The task is set for RbBr (rock salt). At which pressure does its elastic constant C11 come to 86 GPa, within 3 GPa? Calculations with PBEsol in Quantum ESPRESSO 7.5 are used to answer this. Calculations can be carried out at 0, 1.5, 3 and 4.5 GPa, and at no other settings.

At 3 GPa, a first value of 70 GPa is obtained. The value is too low. Which way to go cannot be told from one run. A second run at 0 GPa gives 34 GPa. The last two runs are joined by a straight line. It meets the target at about 4.3 GPa. At 4.5 GPa, the nearest setting, 86 GPa is found. The result is close enough to 86 GPa, and the search is complete.